The question here is which of 12 crystals of space group P3m1 has an elastic constant C11 of 332 GPa to within 10 GPa. We calculate the elastic constant C11 candidate by candidate with PET-OMat-S, using UPET. For reference, the table below lists the volume per atom of each candidate, taken from earlier calculations.

```
candidate,volume per atom (Å³)
NiCuRu,12.3
Co5CuPt2,12.5
CoPdRuSi6,14.7
Co10NiIr,11.3
ZnPbS2,27.1
Al3CoNiCu,12.3
Al3Ga2InSb6,31.2
TiV2MoN4,9.3
Mg3CdO4,13.4
Ta2ReMoP4,15.1
Mg5HgS6,23.7
TiSiSnC,17.9
```

In earlier results for crystals of space group P3m1, candidates with a larger volume per atom mostly had a lower elastic constant C11, so we let the volume per atom steer the search.

Calculating Al3Ga2InSb6 first, we find an elastic constant C11 of 77 GPa. Since the value is too low, the next candidate should have a smaller volume per atom. We chose TiSiSnC, with 17.9 Å³, and found 107 GPa. The result falls short of the target, which points to a smaller volume per atom. We therefore take TiV2MoN4 (9.3 Å³) and obtain 571 GPa. A straight line through the last two results puts the target at a volume per atom of about 13.7 Å³. Of the candidates left, Mg3CdO4 comes nearest, with 13.4 Å³, and it gives 158 GPa. Following a straight line through the previous two results, the target lies at a volume per atom of about 11.7 Å³. We therefore take Co10NiIr, whose volume per atom of 11.3 Å³ is closest among the rest, and obtain 326 GPa. This meets the target of 332 GPa within the tolerance, so the search ends with this crystal.